Objective: an elastic constant C11 of 216.85 GPa ± 4.00 GPa among 10 crystals that contain iron. Method: PET-OMat-S in UPET 0.3.1, one candidate per run.

Starting point: volume per atom per candidate, from earlier calculations.

```json
[
  {"candidate": "HfTiFe4 (F-43m)", "volume per atom (Å³)": 13.5},
  {"candidate": "FeNiTeSe (P-6m2)", "volume per atom (Å³)": 17.6},
  {"candidate": "Fe3Co2Pd (P4/mmm)", "volume per atom (Å³)": 12.3},
  {"candidate": "Fe3TeO6 (R3)", "volume per atom (Å³)": 11.8},
  {"candidate": "Fe2CoPd (R-3m)", "volume per atom (Å³)": 12.6},
  {"candidate": "MnFe2Co5Pt2 (P4mm)", "volume per atom (Å³)": 12.3},
  {"candidate": "HfFe4Mo (P6_3mc)", "volume per atom (Å³)": 13.0},
  {"candidate": "LiFePO4 (R-3)", "volume per atom (Å³)": 11.9},
  {"candidate": "Mn6FePd (Pm-3)", "volume per atom (Å³)": 11.6},
  {"candidate": "ScNbFe4 (P-6m2)", "volume per atom (Å³)": 13.6}
]
```

For crystals that contain iron, earlier results link a larger volume per atom to a mostly lower elastic constant C11. The next candidate is chosen on that basis.

1. The first candidate is LiFePO4. Its elastic constant C11 comes out as 147.42 GPa.
2. Too low. Moving to a smaller volume per atom, Mn6FePd (11.6 Å³) is calculated and yields 285.06 GPa.
3. Too high. Moving to a larger volume per atom, Fe3TeO6 (11.8 Å³) is calculated and yields 214.58 GPa.

That matches the target of 216.85 GPa, so this crystal is the one sought. The search is complete after three runs.